### The pressure at which TiC (rock salt) reaches a given linear thermal expansion coefficient at 300 K

At what pressure does the linear thermal expansion coefficient at 300 K of TiC (rock salt) come to 5.27 ×10⁻⁶/K, within 0.07 ×10⁻⁶/K? This is answered by calculations with PBEsol, carried out in Quantum ESPRESSO 7.5. Within this data set, results can only be looked up at 0, 3, 6 and 12 GPa.

Starting at 0 GPa, the calculation gives 5.44 ×10⁻⁶/K. The first run used a setting at one end of the available range, and its value came out too high. Only settings on one side of it remain, so the next run uses 6 GPa. It gives 4.82 ×10⁻⁶/K. A straight line through the last two runs reaches the target at about 1.6 GPa. The nearest available setting is 3 GPa, which gives 5.11 ×10⁻⁶/K. The search ends without a match. Of the available settings, 0 GPa and 3 GPa are neighbours, and their results fall on either side of 5.27 ×10⁻⁶/K. Neither lies within the tolerance. The nearer one is 3 GPa, at 5.11 ×10⁻⁶/K. Interpolating linearly between them gives about 1.5 GPa for the target.